# Searching crystals of space group R3 for the desired minimum direct gap

This section follows a search through 13 crystals of space group R3 for a minimum direct gap of 2.49 eV, with a tolerance of 0.10 eV, where each candidate was calculated in turn with r2SCAN in GPAW. Each structure entered these calculations after a prior relaxation with PBEsol.

Each candidate's mean atomic mass, available before the search, appears in the table below.

| candidate | mean atomic mass (u) |
|---|---|
| Ga5InSb6 | 99.5 |
| NaHgAs3O6 | 49.5 |
| MgTiSb2S6 | 50.8 |
| Al5InN6 | 27.8 |
| YGa2InO6 | 43.9 |
| Sc2AlN3 | 26.5 |
| YAlGa2O6 | 35.1 |
| LuGa2InO6 | 52.5 |
| ZnCdSn2O6 | 51.1 |
| Nb2GeO6 | 39.4 |
| MgTiAs2S6 | 41.4 |
| MgTiBi2S6 | 68.2 |
| Ga3InO6 | 42.0 |

Among crystals of space group R3, a higher mean atomic mass has mostly gone along with a smaller minimum direct gap in earlier results, which served as a guide in this search.

MgTiAs2S6 is taken first, and its minimum direct gap comes to 1.28 eV. As the result falls short of the target, Sc2AlN3, with a lower mean atomic mass of 26.5 u, is calculated next and gives 2.54 eV. The value is close enough to 2.49 eV to identify this crystal as the one sought, after two runs.